Among 9 films that contain silicon, we look for one with an ionisation energy of 7.9 eV, within 0.1 eV. Each candidate is calculated in turn with PBE in GPAW. All structures were taken after a relaxation with LDA. The table lists the band gap of every candidate, taken from earlier calculations.

| candidate | crystal structure | film | band gap (eV) |
|---|---|---|---|
| SiO2(110) | rutile | 11.8 Å | 4.050 |
| Si15P2N18(0001) | – | 7 Å, P at the surface | 1.479 |
| Si3N4(0001) | – | 7 Å, N at the surface | 1.919 |
| Si2N2O(010) | Cmc2_1 | 5.5 Å | 2.933 |
| Si3GeSnC3(11-20) | P3m1 | 6.7 Å | 0.375 |
| Si15As2N18(0001) | – | 7 Å, As at the surface | 1.223 |
| SiSn(100) | Pmma | 16.6 Å, H-capped | 0.634 |
| HfSiO4(010) | Cmmm | 12.9 Å | 1.686 |
| Si15Sb2N18(0001) | – | 7 Å, Sb at the surface | 1.577 |

Previous work on films that contain silicon shows that their band gaps and ionisation energies mostly increase together, which guides the selection.

Starting with Si2N2O(010), we obtain an ionisation energy of 6.1 eV. This is too low, so a crystal with a larger band gap is next: SiO2(110), with 4.050 eV. It gives 7.9 eV. That settles the search: this crystal is the one wanted.